The question was at which biaxial strain in the (11-20) plane the Drude plasma energy of ZrB2 (P6/mmm) reached 4.446 eV, within 0.004 eV. It was answered with PBEsol calculations in the unnamed plane-wave code. Runs were available for -2.4, -1.6, -0.8 and 0 %, and only for these.

A first run was made at 0 %. It gave 4.431 eV.

The first run used a setting at one end of the range and gave a value that was too low. The search therefore moved to the only side left and tried −0.8 %, which gave 4.444 eV.

The result lay within the tolerance of the target, so no further runs were made.